Finding the strain along [110] under uniaxial stress that gives Ca2TiSiO6 (P4/mmm) a chosen volume per atom

Our task is to find the strain along [110] under uniaxial stress for which the volume per atom of Ca2TiSiO6 (P4/mmm) comes to 10.36 Å³, allowing a deviation of 0.01 Å³. The calculations are done with PBEsol in VASP. Keep in mind that the search is limited to the settings -0.5, 0, +0.5 and +1 %, because runs can only be carried out at these.

A first run at 0 % returns 10.30 Å³. The result so far is too low. Since stretching a crystal usually gives it more volume, the next setting should lie on the side that corrects this, so we ran +1 %, which gave 10.36 Å³. This result meets the target within the tolerance, so we stopped the search at this point.